The question is at which biaxial strain in its plane the minimum direct gap of ZrHfS4 (single layer) reaches 1.50 eV, within 0.03 eV. Calculations with PBE in GPAW 26.7.0 answer it. The calculations cover only the settings -3, -1.5, 0, +1.5 and +3 %.

At 0 %, the first run gives 1.21 eV. The value is too low. The direction is not yet known. A second run at -3 % gives 0.83 eV. Moving this way made the value worse. So +1.5 %, on the other side, is tried next. It gives 1.37 eV. By a linear estimate from the last two runs, the target lies at about +2.6 %. The next run is at +3 %, the closest setting. It gives 1.52 eV. This lies close enough to the target of 1.50 eV. The search stops after four runs.